**V2ZnO4 (I4_1/amd): finding the strain along [110] under uniaxial stress that gives the wanted volume per atom**

Goal: a volume per atom of 10.639 Å³ for V2ZnO4 (I4_1/amd), within 0.007 Å³, by adjusting the strain along [110] under uniaxial stress. Calculations: PBE, Quantum ESPRESSO. Runs are possible at -1.2, 0, +1.2 and +2.4 % and at no other settings.

First run: 0 %, result 10.660 Å³.

The result so far is too high. Since stretching a crystal usually gives it more volume, I moved to -1.2 %, which gives 10.626 Å³.

Result of the search: no setting fits. 10.639 Å³ falls between the results for the neighbouring settings -1.2 % and 0 %, outside the tolerance of both. Closest is -1.2 % (10.626 Å³). A straight line through the two results crosses the target at about -0.7 %.